Among 8 sheets that contain bismuth, we look for an interlayer binding energy of 0.3099 J/m², within 0.0050 J/m². The interlayer binding energy of each candidate is calculated in turn, with r2SCAN+D3(BJ) in VASP. Earlier calculations provide the layer spacing for all candidates, listed here.

| candidate | form | layer spacing (Å) |
|---|---|---|
| BiSbTe2S | parallel, Te over S | 11.01 |
| Bi2S3 | turned 180°, S over Bi | 9.42 |
| Bi2TeSe2 | parallel, Se over Se | 10.97 |
| BiSbTe2Se | turned 180°, Te over Se | 10.32 |
| BiSbSe3 | turned 180°, Se over a deeper Se | 9.81 |
| Bi2Te2Se | parallel, Te over Se | 11.22 |
| Bi2Te2S | parallel, Te over Te | 11.05 |
| BiSbTeSe2 | parallel, Se over Se | 10.89 |

For sheets that contain bismuth, earlier results give a useful rule: the layer spacing and the interlayer binding energy mostly move in opposite directions, so a larger layer spacing points to a lower interlayer binding energy. We let this guide the search. Our first calculation is for Bi2Te2S, with a result of 0.1858 J/m². Too low. We therefore choose BiSbSe3, with a smaller layer spacing of 9.81 Å, and obtain 0.3105 J/m². This crystal meets the target of 0.3099 J/m² within the tolerance, so it is the one we were looking for. The search took two runs.